**Density of InP (zinc blende) as a function of pressure**

Here the density of InP (zinc blende) should come out at 4.914 g/cm³, within 0.020 g/cm³. The unknown is the pressure. We search for it with PBEsol runs in Quantum ESPRESSO. We can only run the calculations at 0, 2, 4 and 8 GPa.

Run one, at 0 GPa, returns 4.779 g/cm³. The result so far is too low. Physics gives a guide here: pressure raises the density. Following it, we choose 4 GPa and obtain 5.037 g/cm³. A straight line through the last two runs reaches the target at about 2.1 GPa. The nearest setting available is 2 GPa. It gives 4.914 g/cm³. This is within the tolerance, so the search ends.

The following table gathers the runs just described. The order is that in which they were made.

```
pressure (GPa),density (g/cm³)
0,4.779
4,5.037
2,4.914
```